PBEsol calculations in FLEUR MaX-R8.1 are run on 10 crystals of space group Pa-3, one at a time, until one shows a band gap of 1.1 eV within 0.1 eV.

The mean atomic mass of each candidate is known in advance and given below.

<table>
<tr><th>candidate</th><th>mean atomic mass (u)</th></tr>
<tr><td>MgF2</td><td>20.77</td></tr>
<tr><td>RuS2</td><td>55.06</td></tr>
<tr><td>RhSe2</td><td>86.95</td></tr>
<tr><td>TiO2</td><td>26.62</td></tr>
<tr><td>PtAs2</td><td>114.97</td></tr>
<tr><td>PtP2</td><td>85.68</td></tr>
<tr><td>PdAs2</td><td>85.42</td></tr>
<tr><td>GeO2</td><td>34.88</td></tr>
<tr><td>GaP</td><td>50.35</td></tr>
<tr><td>NiAs2</td><td>69.51</td></tr>
</table>

The choice follows a trend from earlier results for crystals of space group Pa-3: where the mean atomic mass is higher, the band gap is mostly smaller.

The search starts with TiO2, which yields 1.4 eV. The value is too high. Moving to a higher mean atomic mass, we take GeO2, whose mean atomic mass is 34.88 u, and obtain 1.2 eV. With this result, the crystal fits the target of 1.1 eV, and no further candidates are needed. The search took two runs.